I look for a minimum optical phonon frequency of 64.61 cm⁻¹, within 3.00 cm⁻¹, among 10 crystals of space group R3m. The calculations are done with PET-OMat-S in UPET 0.3.1, one crystal at a time.

The table below lists the bulk modulus of every candidate, taken from earlier calculations.

```
candidate   bulk modulus (GPa)
Ti2AlNi2Sb               117.5
MgSnAs2                   42.0
AgAuI2                    30.6
Al3Ga2AsP4                76.2
GaBP2                    104.4
Co2NiPd2                 183.8
TaVMoC2                  255.8
GaMo2C                   183.1
AlBBiAs                   66.4
V2CoIrSi8                140.4
```

Within crystals of space group R3m, earlier results point to a trend: the bulk modulus and the minimum optical phonon frequency mostly increase together. I choose the next candidate with this in mind. Starting with GaBP2, I get 126.47 cm⁻¹. Since the value lies above the target, I choose a crystal with a lower bulk modulus. This is AgAuI2 (30.6 GPa), which gives 14.40 cm⁻¹. A straight line through the last two results puts the target at a bulk modulus of about 63.7 GPa. Of the crystals left, AlBBiAs comes nearest, at 66.4 GPa, and it gives 65.87 cm⁻¹. That meets the target 64.61 cm⁻¹ within the tolerance, so the search ends with this crystal.